At which pressure does the change in volume per atom of K3LiO2 (Pn-3m) reach -22.199 %, within 0.700 %? We answer this with r2SCAN calculations in VASP 6.6.1. Runs can be performed at 4, 8, 12 and 16 GPa, but not at any intermediate setting.

At 8 GPa, the first result is -14.077 %. Too high so far. To see which way to move, we add a run at 4 GPa, giving -8.466 %.

The last two runs suggest, on a straight line, a setting of about 13.8 GPa. We use 12 GPa and get -18.383 %. A straight line through the last two runs reaches the target at about 15.1 GPa. The nearest available setting, 16 GPa, gives -21.856 %. That result meets the target of -22.199 % within the tolerance, and we stop after four runs.